# Using pressure to steer SrRuO3 (Imma) toward a chosen density

This search concerns SrRuO3 (Imma): which pressure gives a density of 6.71 g/cm³, within 0.01 g/cm³? Each run is a PBEsol calculation in the unnamed code. Only the settings 0, 0.3, 0.7, 1.5 and 3 GPa are available, so the search is limited to these values.

At 0 GPa, the first result is 6.60 g/cm³. Our value is too low, and pressure raises the density. The search therefore moves to 0.3 GPa, where we get 6.61 g/cm³. A linear estimate based on the last two runs gives 3.30 GPa. Next is 3 GPa, the closest available setting, with a result of 6.71 g/cm³. This is within the tolerance, so the search ends here.